To find the strain along [001] under uniaxial stress that brings the density of Ba2AgSbO6 (I4/m) to 6.85 g/cm³ (within 0.01 g/cm³), a series of PBEsol calculations was run in the unnamed code. Runs are available only at -2.4, -1.2, 0, +1.2 and +2.4 %.

A first calculation at 0 % returns 6.92 g/cm³.
At this stage the value is too high. Given that stretching a crystal usually lowers its density, +2.4 % is the setting to try. It returns 6.85 g/cm³.
This lies within tolerance of the target of 6.85 g/cm³, and the search ends after two runs.